# Searching among crystals that contain germanium for a given maximum zone-centre phonon frequency without LO shift

Among 12 crystals that contain germanium, we seek one whose maximum zone-centre phonon frequency without LO shift is 237.5 cm⁻¹, to within 10.0 cm⁻¹. Each candidate is calculated in turn with PET-OMat-S, using UPET 0.3.1.

Earlier calculations provide the mean nearest-neighbour distance for every candidate. These values are collected below.

```
candidate            mean nearest-neighbour distance (Å)
Ti3MoSi3Ge (Pm)                                    2.500
Ge6SnSe7 (I4/mmm)                                  2.667
Si7Ge3 (I-4m2)                                     2.394
Co3NiSi3Ge (Pm)                                    2.294
Si4Ge7Sn (Cm)                                      2.437
Gd2SiGe (Amm2)                                     2.809
Ti3CoPd2Ge3 (Amm2)                                 2.488
Pd2Pt4Ge3 (Amm2)                                   2.528
Co2Ni6Si3Ge (P3m1)                                 2.334
CdGeN2 (R-3m)                                      1.885
CoNi2Si3Ge3 (I-4m2)                                2.393
Si2Ge3Sn2C (Amm2)                                  2.272
```

For crystals that contain germanium, earlier results indicate that the maximum zone-centre phonon frequency without LO shift is mostly lower where the mean nearest-neighbour distance is larger. The choice of candidate is guided accordingly.

The search starts at Ge6SnSe7, whose calculated maximum zone-centre phonon frequency without LO shift is 198.1 cm⁻¹.

This is too low, so a crystal with a smaller mean nearest-neighbour distance is taken next: Pd2Pt4Ge3, with a mean nearest-neighbour distance of 2.528 Å. It gives 238.9 cm⁻¹.

This meets the requirement, and the search is complete after two runs.